My aim was to find a crystal among 10 crystals that contain tin with a shear modulus of 122.44 GPa, allowing a deviation of 2.00 GPa. Each candidate was calculated separately with SevenNet-l3i5 in SevenNet 0.13.0. The table below lists the mean nearest-neighbour distance of each candidate, taken from earlier calculations.

\begin{tabular}{lr}
\hline
candidate & mean nearest-neighbour distance (Å) \\
\hline
CoNiSn8 (C222) & 2.70 \\
Ge3SnTe2Se2 (Pm) & 2.75 \\
MgAl4SnO8 (C2/m) & 1.91 \\
Sc2SiSnO7 (Cm) & 1.84 \\
Ge4Sn5C (R3m) & 2.52 \\
LiInSnO4 (Pmc2\_1) & 2.03 \\
ZnCuSn2O4 (P4mm) & 2.08 \\
SnSiO4 (P-42\_1m) & 1.85 \\
HfSn3Se2S6 (C2) & 2.59 \\
Nb6InSn (P-4m2) & 2.73 \\
\hline
\end{tabular}

For crystals that contain tin, earlier results suggest that the shear modulus is mostly lower when the mean nearest-neighbour distance is larger. I used this rule to pick candidates.

For Ge4Sn5C, the first candidate, I got a shear modulus of 17.83 GPa. This was too low, so I chose a crystal with a smaller mean nearest-neighbour distance next: SnSiO4, whose mean nearest-neighbour distance is 1.85 Å. It gave 121.83 GPa. So this is the crystal I was searching for, and I stopped at this point.